A chosen band gap sought among crystals that contain arsenic

Target: a band gap of 1.80 eV within 0.07 eV, among 11 crystals that contain arsenic. Each candidate is calculated in turn with RPBE in GPAW 26.7.0. Structures were relaxed beforehand with PBEsol.

Known mean atomic mass of each candidate:

| candidate | mean atomic mass (u) |
|---|---|
| InAgAsCl (R3m) | 83.27 |
| Ga3InAs4 (P-4m2) | 77.96 |
| Ga2InAsP2 (P3m1) | 65.19 |
| Ga2In4Sb2AsP3 (Cm) | 84.17 |
| Al3Ga5As4P4 (Cm) | 53.32 |
| Al2AsP (Pmc2_1) | 39.96 |
| In2SbAs (P3m1) | 106.58 |
| Ba3As2O8 (R-3m) | 53.06 |
| Nb2AsP (Imm2) | 72.93 |
| GaInAsN (P3m1) | 68.37 |
| Al8As7P (P3m1) | 48.21 |

In earlier results for crystals that contain arsenic, mean atomic masses and band gaps mostly move in opposite directions: a higher mean atomic mass usually means a smaller band gap. This guides the choice.

1. First candidate: Ga2In4Sb2AsP3, 0.00 eV.
2. Below the target, so a lower mean atomic mass is tried next. Al3Ga5As4P4, at 53.32 u, gives 1.46 eV.
3. The last two results, joined linearly, point to a mean atomic mass of about 46.14 u. Of those left, Al8As7P is closest (48.21 u). Result 1.79 eV.

Match found after three runs: this crystal meets 1.80 eV within tolerance.